To find the share of Zn replaced by Cd that gives MgZnO2 (Pm) a lattice parameter b of 3.3257 Å (within 0.0070 Å), I ran VASP 6.6.1 with r2SCAN at several settings. We can only run it at 0, 33.3, 66.7 and 100 %.

First I tried 33.3 %. The result was 3.2751 Å.

The value was too low. With one point I didn't know the direction, so I tried 100 %. That gave 3.3757 Å.

A straight line through the two latest results hits the target near 67 %. The nearest setting is 66.7 %, and there the result was 3.3241 Å.

This lies within the tolerance of the target. The search took three runs.